To find which of 13 point defects in crystals that contain lutetium reaches a defect formation energy of 2.7 eV within 0.1 eV, calculations with PET-MAD-S 1.6 in UPET 0.3.1 are made candidate by candidate. The maximum shift of a host atom of each candidate is known from earlier calculations and is listed below.

| candidate | crystal structure | defect | max. shift of a host atom (Å) |
|---|---|---|---|
| LuPtBi | half-Heusler | Lu vacancy, cell of 23 atoms | 0.1 |
| LuMg | CsCl type | Lu vacancy, cell of 31 atoms | 0.2 |
| LuMgGa3In3 | P-4m2 | Mg-on-Lu antisite, cell of 32 atoms | 0.0 |
| Lu2CdS4 | spinel | S vacancy, cell of 27 atoms | 1.2 |
| LuRu2Si2 | I4/mmm | Lu-on-Ru antisite, cell of 25 atoms | 0.3 |
| LaLu2Ga4In5 | Pmm2 | La-on-In antisite (site 5 of 5), cell of 24 atoms | 0.8 |
| LuH2 | I4/mmm | H interstitial, −2% biaxial strain in the (001) plane, cell of 25 atoms | 0.0 |
| LuYSe2F2 | R-3m | F vacancy, cell of 23 atoms | 0.6 |
| LuInAu2 | Heusler | Lu vacancy, cell of 31 atoms | 0.3 |
| LuCu5 | F-43m | Cu vacancy (6-fold site), cell of 23 atoms | 0.1 |
| LuNi2B2C | I4/mmm | B vacancy, cell of 29 atoms | 0.1 |
| ThLuAl6 | P-6m2 | He interstitial, cell of 25 atoms | 0.4 |
| Lu2YN3 | Immm | Y-on-Lu antisite, cell of 30 atoms | 0.0 |

The choice is guided by earlier results for point defects in crystals that contain lutetium: in these, a larger maximum shift of a host atom mostly comes with a higher defect formation energy. For the B vacancy in LuNi2B2C, the first candidate, the result is 2.3 eV. Since the result is too low, the next candidate has a larger maximum shift of a host atom. This is the Lu vacancy in LuMg, at 0.2 Å, and it gives 1.4 eV. With the Lu vacancy in LuMg, the result moved further from the target, against the guide, so the maximum shift of a host atom alone does not settle the matter. The search goes on. With the result below the target, the F vacancy in LuYSe2F2 is chosen for its larger maximum shift of a host atom of 0.6 Å. It gives 5.2 eV. Too high a result calls for a smaller maximum shift of a host atom, and the Lu-on-Ru antisite in LuRu2Si2, with 0.3 Å, gives 2.5 eV. The value falls short, so the choice falls on a larger maximum shift of a host atom: the He interstitial in ThLuAl6 (0.4 Å) yields 2.7 eV. Since this is within the tolerance of the target value, this crystal is the one that was looked for, found after five runs.